Setting the volume per atom of Zn3CdO4 (Pm) through adjustment of the biaxial strain in the (001) plane

The question addressed here is which biaxial strain in the (001) plane gives Zn3CdO4 (Pm) a volume per atom of 13.84 Å³, to within 0.04 Å³. Runs are carried out with PBE in VASP. Only the settings -3, -1.5, 0, +1.5 and +3 % are available for these runs.

Run one is made at 0 % and gives 13.47 Å³. It is known that stretching a crystal usually gives it more volume. With the present value too low, the search therefore moves to +3 %, which returns 13.82 Å³. With 13.82 Å³ at +3 %, the target of 13.84 Å³ is met. The search is complete after two runs.